This protocol describes a search through 11 crystals that contain arsenic for a band gap of 0.75 eV, within 0.08 eV. The candidates are calculated one by one with VASP at the rMS-RPBEl level. We took the crystal structures from an earlier relaxation with r2SCAN.

Each candidate is listed below with its mean atomic mass, which is known in advance.

```
candidate,structure,mean atomic mass (u)
Y2Sc4As3Te3,P-1,80.4
CdSnAsP,I2_12_12_1,84.3
Al3As2N,Cmc2_1,40.8
Y2AsTe,R-3m,95.1
Al6Sb3As2P,Cm,59.0
Ga4InAs4N,R3m,70.7
CuAg5As2S8,C2,63.1
AlAs,wurtzite,51.0
Sc2AsTe,R-3m,73.1
Al6AsN5,P31m,25.6
Y5ScAs3Te3,Cm,91.4
```

For crystals that contain arsenic, earlier results indicate that the band gap is mostly smaller when the mean atomic mass is higher. The next candidate is chosen with this in mind. For Y2Sc4As3Te3, the first candidate, the band gap is 0.00 eV. The result is below the target. We therefore choose a candidate with a lower mean atomic mass, namely CuAg5As2S8 (63.1 u), and obtain 0.55 eV. The last two results, on a straight line, point to a mean atomic mass of roughly 56.8 u. Among those left, Al6Sb3As2P is closest (59.0 u). Result: 0.98 eV. At this point the protocol stops. The rule we followed, together with the results collected so far, places the mean atomic mass of the wanted crystal between 59.0 u and 63.1 u. No candidate that remains untried has a mean atomic mass in that interval. The nearest value we obtained was 0.55 eV, for CuAg5As2S8.